## Finding the biaxial strain in the (010) plane that gives a target density for MnCoNi2 (Pmmm)

Calculations with PBEsol in VASP 6.6.1 were used to find the biaxial strain in the (010) plane at which the density of MnCoNi2 (Pmmm) is 9.010 g/cm³, within 0.006 g/cm³. The setting can only take the values 0, +0.5, +1 and +1.5 %.

First run, at +1 %: 8.929 g/cm³. The last value is too low, and stretching a crystal usually lowers its density. The next setting is therefore +0.5 %, with a result of 8.970 g/cm³.

A straight-line estimate through the last two runs gives about +0.01 %. Running the nearest setting, 0 %, yields 9.013 g/cm³. That is within the tolerance of the target, so the search stops here after three runs.